## Pressure and the lattice parameter c of Ta2C (CdI2 type)

We seek the pressure at which Ta2C (CdI2 type) has a lattice parameter c of 4.936 Å, within 0.002 Å. The answer comes from PET-OMat-S calculations in UPET 0.3.1. The calculations can be done at 0, 2.5, 5 and 7.5 GPa only.

First, a run at 0 GPa. It gives 4.968 Å.

The value so far is too high. It is known that pressure usually shortens the lattice parameters. The next run therefore used 5 GPa and gave 4.937 Å. This is within the tolerance, and the search ends.